# The volume per atom of NbP (I4_1md) as a function of biaxial strain in the (001) plane, with a search for a target value

I look for the biaxial strain in the (001) plane at which the volume per atom of NbP (I4_1md) comes to 15.68 Å³, within 0.02 Å³, using PBEsol in VASP. Only the settings -0.8, 0, +0.8 and +1.6 % can be calculated here.

My first run is at 0 % and yields 15.54 Å³. The last result was too low. Since stretching a crystal usually gives it more volume, the target lies toward +1.6 %, and that run gave 15.81 Å³. A linear estimate gives about +0.83 %. The nearest setting to that is +0.8 %, where the result is 15.68 Å³. It meets the target of 15.68 Å³ within the tolerance, so I made no further runs.